## Searching among films that contain niobium for a given density of states near the Fermi level

We search 11 films that contain niobium for a density of states near the Fermi level of 0.858 states/eV per atom, allowing a deviation of 0.020 states/eV per atom. The calculations, one candidate at a time, use PBE in VASP 6.6.1.

For every candidate the mean nearest-neighbour distance is known from earlier calculations, and the table below summarises these values.

```
candidate        crystal structure                     film  mean nearest-neighbour distance (Å)
NbMnP(010)                    Pnma                    5.4 Å                                 2.41
NbW3C4(100)                   Imm2                    5.9 Å                                 2.09
TaNb2Mo2(100)                    –  13 Å, Ta at the surface                                 2.70
Ta5Nb2N7(11-20)                  –  10 Å, Nb at the surface                                 2.18
Nb3Mo4(110)                   C2/m                    9.2 Å                                 2.63
NbW2Si6(100)                  C2/m                   12.0 Å                                 2.58
TiTaNbC3(010)                 Imm2                    8.9 Å                                 2.13
NbAg(110)                        –   9 Å, Ag at the surface                                 2.80
NbMoN2(11-20)                P-6m2                    5.9 Å                                 2.08
Ta2Nb3N5(010)                 Amm2                    7.4 Å                                 2.14
Ta3Nb2N5(10-10)                  –   8 Å, Nb at the surface                                 2.09
```

Earlier results for films that contain niobium show that those with a larger mean nearest-neighbour distance mostly have a higher density of states near the Fermi level, and we use this to guide the choice of candidates.

The first candidate is Ta2Nb3N5(010), and the calculation gives 0.556 states/eV per atom. Since we are below the target, the next candidate should have a larger mean nearest-neighbour distance. We choose NbMnP(010), whose mean nearest-neighbour distance is 2.41 Å, and get 0.869 states/eV per atom. This crystal is therefore the one we were looking for, and the search ends here.